Our aim is to find the strain along [111] under uniaxial stress at which ScN (rock salt) has a density of 4.529 g/cm³, within 0.006 g/cm³. To this end we carry out a series of LDA calculations in CP2K. The calculations, however, can be carried out only at -2, -1, 0, +1 and +2 %, so any answer has to come from among these settings.

At 0 %, the first calculation gives a value of 4.502 g/cm³.

To correct a value that is too low, we use the fact that stretching a crystal usually lowers its density. It points to -1 % as the next setting, for which we find 4.530 g/cm³.

This meets the target of 4.529 g/cm³ within the tolerance, which brings the search to an end.